### Finding the biaxial strain in the (001) plane that gives BaSr3O4 (Pm-3m) a chosen in-plane stress

Using r2SCAN in the unnamed code, we look for the biaxial strain in the (001) plane at which BaSr3O4 (Pm-3m) has an in-plane stress of 1.575 GPa, give or take 0.400 GPa. Only the settings -2, -1, +1 and +2 % can be used for runs.

Our first setting is +2 %. The result is 3.223 GPa.

The current value is too high. Since more stretching needs more tensile stress, the next setting has to lie on the side that corrects this, which is +1 %. It gives 1.725 GPa. This meets the target within the tolerance, and the search is complete after two runs.